Here, 9 crystals of space group Imm2 are candidates. One of them should have a volume per atom of 31.7 Å³, within 0.4 Å³. The candidates are calculated one by one with LDA, using CP2K. The table below gives the known mean atomic mass of every candidate.

```
candidate    mean atomic mass (u)
Mg2Cd3O5                       47
Mg7SeS6                        32
Si5Ge2C3                       32
Hg5Te4S                       155
Al3SbAs2                       59
Al2GaIn2As5                    73
Mg4Cd3O7                       39
Si5Ge                          36
Bi3N5                          87
```

Among crystals of space group Imm2, a higher mean atomic mass has mostly been found together with a larger volume per atom. The choice of candidates is guided by this.

For Al2GaIn2As5, taken first, a volume per atom of 24.2 Å³ is found. The result is too low. A higher mean atomic mass is therefore sought. Bi3N5 is chosen (87 u), and it gives 14.8 Å³. The result for Bi3N5 moved away from the target. This goes against the rule of thumb. So the mean atomic mass is not all that counts. The search is continued. Since the result is too low, we chose Hg5Te4S, whose mean atomic mass is higher at 155 u, and obtained 31.9 Å³. This is the crystal that was looked for, and the search ends.